Picking out one of the crystals that contain scandium by its entropy at 298 K

The search covers 12 crystals that contain scandium, looking for an entropy at 298 K of 26.60 J/(K·mol of atoms) within 0.70 J/(K·mol of atoms), and each candidate is calculated individually with PET-OMAD-S in UPET 0.3.1.

From earlier calculations, the mean nearest-neighbour distance of each candidate is already known:

| candidate | structure | mean nearest-neighbour distance (Å) |
|---|---|---|
| ScTiN2 | P4/mmm | 2.16 |
| ScTi3Ru4 | Im-3m | 2.66 |
| Sc2InN3 | P3m1 | 2.10 |
| ScRh3B | Pm-3m | 2.20 |
| Sc3AuRh2 | P-3m1 | 2.76 |
| YScP2O8 | I-4m2 | 1.66 |
| Sc2TiB6 | R-3m | 1.99 |
| Sc2AlNi3 | P-3m1 | 2.58 |
| Sc2AlN3 | I4/mmm | 2.09 |
| Sc3GaO | Pm-3m | 2.33 |
| ScCu2Si2 | I4/mmm | 2.42 |
| Sc3AlN4 | I4/mmm | 2.15 |

The choice of candidates is guided by earlier results for crystals that contain scandium, in which a larger mean nearest-neighbour distance has mostly gone together with a higher entropy at 298 K.

For the first candidate, Sc3AuRh2, the calculated entropy at 298 K is 37.55 J/(K·mol of atoms). As the result lies above the target, the search continues with Sc3GaO, where the mean nearest-neighbour distance is smaller at 2.33 Å, and obtains 26.30 J/(K·mol of atoms). This is the crystal we were looking for, so the search stops here.